Here 13 crystals of space group Pm-3n are screened for a longitudinal speed of sound of 5.50 km/s, within 0.09 km/s. The longitudinal speed of sound of each candidate is computed separately with PBEsol in VASP 6.6.1.

The table below lists the mean nearest-neighbour distance for each candidate. The values come from earlier calculations.

| candidate | mean nearest-neighbour distance (Å) |
|---|---|
| Nb3Os | 2.6287 |
| PtW3 | 2.5684 |
| Cr3Si | 2.2979 |
| V3Sb | 2.5087 |
| W | 2.5923 |
| Ti3Sb | 2.6529 |
| V3Ir | 2.4349 |
| GaMo3 | 2.5305 |
| V3As | 2.4069 |
| AlW3 | 2.5520 |
| Ti3Pt | 2.5618 |
| Hf3Ge | 2.7609 |
| V3Si | 2.3944 |

For crystals of space group Pm-3n, earlier results link mean nearest-neighbour distance and longitudinal speed of sound. Those with a larger mean nearest-neighbour distance mostly have a lower longitudinal speed of sound. This relation guides the choice.

The first calculation is for Cr3Si. It yields a longitudinal speed of sound of 8.47 km/s. Since the result lies above the target, a crystal with a larger mean nearest-neighbour distance is taken next: W, at 2.5923 Å, which gives 5.19 km/s. A straight line through the last two results puts the target at a mean nearest-neighbour distance of about 2.5645 Å. Of the crystals left, Ti3Pt comes nearest (2.5618 Å) and gives 5.30 km/s. Line through the last two results: mean nearest-neighbour distance ≈ 2.5063 Å. Nearest candidate left is V3Sb at 2.5087 Å. It gives 6.26 km/s. A straight line through the last two points indicates a mean nearest-neighbour distance of about 2.5507 Å, and AlW3, whose mean nearest-neighbour distance of 2.5520 Å is the nearest among the rest, returns 5.48 km/s. With this result, the target of 5.50 km/s is met within the tolerance. The crystal sought has thus been found.